From 9 crystals of four elements, a crystal is to be identified whose Debye temperature is 251 K, within 10 K. The Debye temperature is obtained one candidate at a time from PET-OMat-S calculations in UPET 0.3.1.

Earlier calculations give the following values of mean nearest-neighbour distance for the candidates.

| candidate | mean nearest-neighbour distance (Å) |
|---|---|
| Zn2CdHgS4 (P1) | 2.414 |
| Mg4Te2SeS (P3m1) | 2.618 |
| LuV2BiO8 (I-4) | 1.862 |
| ZrHf4TiN6 (C2/m) | 2.227 |
| Hf2SiSnO8 (Imm2) | 1.925 |
| MnZnSeS (R3m) | 2.612 |
| MgZnCd2Se4 (Imm2) | 2.571 |
| V4MoAs4C (P3m1) | 2.412 |
| SrCaAsI (Pmm2) | 2.963 |

The choice is guided by earlier results for crystals of four elements: where the mean nearest-neighbour distance is larger, the Debye temperature mostly takes a smaller value.

1. For Hf2SiSnO8, the first candidate, the calculation gives 527 K.
2. To lower the result, the search moves to a larger mean nearest-neighbour distance: MgZnCd2Se4, with 2.571 Å, gives 215 K.
3. The last two results, joined by a straight line, point to a mean nearest-neighbour distance of about 2.496 Å. The nearest candidate left is Zn2CdHgS4 (2.414 Å), which gives 251 K.

The search is thus complete: this crystal meets the requirement within the tolerance.